**AlIn3P4 (I-42m): determination of the share of In replaced by Ga that yields a target lattice parameter c**

This section describes a search for the share of In replaced by Ga that brings the lattice parameter c of AlIn3P4 (I-42m) to 21.78 Å, with a tolerance of 0.06 Å. All runs use PBEsol in VASP. No setting other than 0, 16.7, 66.7, 83.3 and 100 % can be used in a run.

The first run is made at 16.7 % and gives 22.90 Å. This value is above the target. Since the direction of the required change cannot be inferred from a single run, a second run is made at 66.7 %, which gives 22.14 Å.

The last two runs are joined by a straight line, which meets the target at roughly 90 %. A run at 83.3 %, the nearest available setting, yields 21.97 Å. To continue the change that moved the value toward the target, the next run is placed at 100 %. The result is 21.78 Å. With this result inside the tolerance, the search is complete after four runs.